The formation energy across crystals that contain strontium and how to locate a target value

The task is to find, among 12 crystals that contain strontium, one whose formation energy is -0.33 eV/atom to within 0.05 eV/atom. Each candidate is calculated in turn with PBE in CP2K 2026.2. Earlier calculations provide the volume per atom for all candidates, listed here.

```
candidate   structure  volume per atom (Å³)
Sr5Pb3         I4/mmm                  38.9
BaSrHfSnO6        I-4                  14.3
Sr2ZrNbO6        C2/m                  14.0
SrTiO3         I4/mcm                  12.3
Sr3Hf2SnO9       Cmmm                  14.1
SrCaHf2O6      P4/mmm                  13.9
Sr2NbBiO6      P4/mmm                  15.8
BaSrZr2O6      Pmn2_1                  14.9
SrSe        rock salt                  31.4
BaSrZrTiO6      F-43m                  13.8
SrCa3O4          C2/m                  15.0
BaSrNiWO6       F-43m                  13.1
```

Earlier results for crystals that contain strontium show that those with a larger volume per atom mostly have a higher formation energy. We use this to guide the choice.

The first candidate is Sr2ZrNbO6, and its formation energy comes out as -3.03 eV/atom. That is too low, so we turn to a crystal with a larger volume per atom: Sr5Pb3, with 38.9 Å³. It gives -0.33 eV/atom. So this crystal fits the target within the tolerance, and we stop here.